**The mean nearest-neighbour distance of GeSn (Imm2) as a function of biaxial strain in the (100) plane: search for the target value**

Sought is the biaxial strain in the (100) plane at which GeSn (Imm2) has a mean nearest-neighbour distance of 2.599 Å, within 0.002 Å. Calculations with PBEsol in VASP are used. Results can be obtained at -1.2, 0, +1.2 and +2.4 % and at no intermediate or additional settings.

A first run is made at 0 %, giving 2.611 Å.

It is known that stretching a crystal usually moves its atoms apart. With the current value too high, -1.2 % was therefore chosen next, and 2.598 Å was obtained.

The result at -1.2 %, 2.598 Å, meets the target of 2.599 Å. Two runs were needed in total.